For YInF6 (P4/mmm), the band gap depends on the biaxial strain in the (110) plane. The aim is a band gap of 6.688 eV, within 0.010 eV. We calculate it with HSE06@PBE in GPAW. A prior relaxation with r2SCAN provided the crystal structures. Only the settings -1.5, -0.75, 0, +0.75 and +1.5 % can be computed. Values between them are not available.

At +1.5 %, the starting point, the value is 6.641 eV. The value from the first run is too low. That run used the outermost setting, so nothing lies further in that direction. We therefore turn to +0.75 %, and obtain 6.683 eV. The target of 6.688 eV is thus met. The search required two runs.